Tuning the uniaxial stress of ZnGa2In2CuO8 (Pm) by strain along [010] under uniaxial stress

The aim is to find the strain along [010] under uniaxial stress that brings the uniaxial stress of ZnGa2In2CuO8 (Pm) to 2.0 GPa, to within 0.2 GPa. Calculations use PET-OMat-S in UPET. We can run at -2, -1, +1 and +2 % only.

The first run, at +1 %, gives 1.0 GPa.

Next comes +2 %, chosen because more stretching needs more tensile stress and the value so far is too low. This run gives 1.9 GPa. Since this falls within the tolerance, no further run is needed.